I want the band gap of AlN (rock salt) to come to 1.8 eV, within 0.2 eV, and I search for the share of Al replaced by Ga that achieves this with LDA calculations in Quantum ESPRESSO. Keep in mind that the calculations cover just 0, 25, 50, 75 and 100 %. Values in between were not computed.

I start at 50 % and get 1.1 eV.
Too low, but from one point I do not know which way to move. A second run at 0 % gives 4.6 eV.
With the target between the results at 0 % and 50 %, I go to 25 % next and obtain 1.8 eV.
This is within the tolerance of the target, so I stop here after three runs.